Target: a mean nearest-neighbour distance of 2.844 Å for Sn (diamond), within 0.001 Å. The biaxial strain in the (111) plane is varied in PBEsol runs with ABINIT. Runs are possible only at -1.2, 0, +1.2 and +2.4 %.

The search starts at −1.2 %, which gives 2.816 Å. Stretching a crystal usually moves its atoms apart. With the current value too low, the next setting is 0 %, which yields 2.833 Å. A straight line through the last two runs reaches the target at about +0.8 %. The nearest available setting, +1.2 %, gives 2.839 Å. Drawing a straight line through the last two results puts the target near +2.2 %. The closest available setting is +2.4 %, which gives 2.843 Å. The target, 2.844 Å, is reached within tolerance, so the search ends here after four runs.